## Exercise: choosing among films that contain titanium by ionisation energy

Task: search 10 films that contain titanium for an ionisation energy of 4.138 eV within 0.100 eV, running PBEsol in VASP for one candidate at a time.

Start from mean nearest-neighbour distance, known for each candidate from earlier calculations.

| candidate | crystal structure | film | mean nearest-neighbour distance (Å) |
|---|---|---|---|
| Hf3TiO8(001) | Immm | 10.1 Å | 1.9705 |
| ZrTiO4(010) | P2_1/m | 7.2 Å | 1.9054 |
| TiSnO4(100) | I-4m2 | 3.8 Å | 1.9007 |
| MgTiNi2Bi2(11-20) | R3m | 4.3 Å | 2.4252 |
| Ti2SeO3(101) | – | 10 Å, Se at the surface | 1.9342 |
| BaTiAg2Se4(001) | I222 | 8.4 Å | 2.5490 |
| TiGeO4(100) | I-4m2 | 3.7 Å | 1.8271 |
| TiSiO4(100) | Cmmm | 6.2 Å | 1.7540 |
| TiSiC2(11-20) | P3m1 | 9.7 Å | 1.8803 |
| TiCoBi(110) | half-Heusler | 6.3 Å | 2.4711 |

For films that contain titanium, earlier results show that those with a larger mean nearest-neighbour distance mostly have a lower ionisation energy, so the choice follows mean nearest-neighbour distance.

Calculating ZrTiO4(010) first yields an ionisation energy of 7.066 eV. Too high, so the next pick has a larger mean nearest-neighbour distance: TiCoBi(110), 2.4711 Å, giving 4.184 eV. This is the crystal sought, found after two runs.